The task is to find a crystal among 9 crystals that contain nickel whose shear modulus is 75 GPa. A deviation of 1 GPa is allowed. We calculate one candidate after another with EAM in LAMMPS. For each candidate, the volume per atom is already known from previous calculations. The table collects them.

| candidate | structure | volume per atom (Å³) |
|---|---|---|
| CoNi2Pt | C2/m | 11.622 |
| FeNiAu2 | P4/mmm | 14.121 |
| Fe4Ni | I4/mmm | 11.444 |
| Fe3CoNi2 | C2/m | 11.358 |
| NiCuPt | P3m1 | 12.244 |
| FeCoNiPt | Imm2 | 11.777 |
| CoNi6Pt | P4/mmm | 11.171 |
| Al2Ni2Cu3Ag3 | Pm | 14.513 |
| FeNi4Pd | P-3m1 | 11.835 |

Earlier results for crystals that contain nickel show a trend. Those with a larger volume per atom mostly have a lower shear modulus. We use this to choose the next candidate.

We begin with CoNi2Pt, which gives 64 GPa. The result is below the target. The next candidate should have a smaller volume per atom. We take CoNi6Pt, whose volume per atom is 11.171 Å³. It gives 75 GPa. The tolerance is met. We have found the crystal we were looking for.